This search covers 14 films that contain iron. The target is a net spin moment per atom of 0.270 μB, within 0.060 μB, calculated with PBEsol in GPAW for one candidate at a time.

The density of states near the Fermi level of every candidate is known from previous calculations and is tabulated as follows.

```
candidate        crystal structure                    film  DOS within 0.2 eV of the Fermi level (states/eV per atom)
MnFeCo2B4(010)                   –  8 Å, Mn at the surface                                                        0.7
Fe2As(100)                  P4/nmm                   5.4 Å                                                        1.0
Be2Fe(10-10)              P6_3/mmc                   7.2 Å                                                        0.5
FeTe2(001)                    Pnnm                   9.6 Å                                                        0.6
InFe4Sn3(10-11)                  –  8 Å, In at the surface                                                        1.0
FeCo4(001)                    C2/m                  15.8 Å                                                        1.0
CaMnFeAs2(100)               I-4m2                   5.7 Å                                                        0.7
FeNiPt2(110)                     –  8 Å, Ni at the surface                                                        0.9
LaFeGe3(100)                  I4mm                   8.6 Å                                                        0.7
Fe2Ni5(100)                   C2/m                   5.0 Å                                                        1.2
MgFe2O3(001)                I4/mmm                   6.4 Å                                                        0.8
Fe2PdPt(100)                I4/mmm                   3.8 Å                                                        1.0
Fe2Co2NiPt(010)               Amm2                   3.6 Å                                                        1.4
TaFeO4(001)                 P2_1/c                   7.6 Å                                                        0.2
```

For films that contain iron, previous results indicate that the net spin moment per atom is mostly larger where the density of states near the Fermi level is higher. Candidates are chosen accordingly.

The first candidate is InFe4Sn3(10-11), whose net spin moment per atom comes out as 1.028 μB. The result exceeds the target, so the search turns to a lower density of states near the Fermi level. With FeTe2(001), whose density of states near the Fermi level is 0.6 states/eV per atom, the value is 0.266 μB. This crystal fulfils the requirement. No further candidates are examined.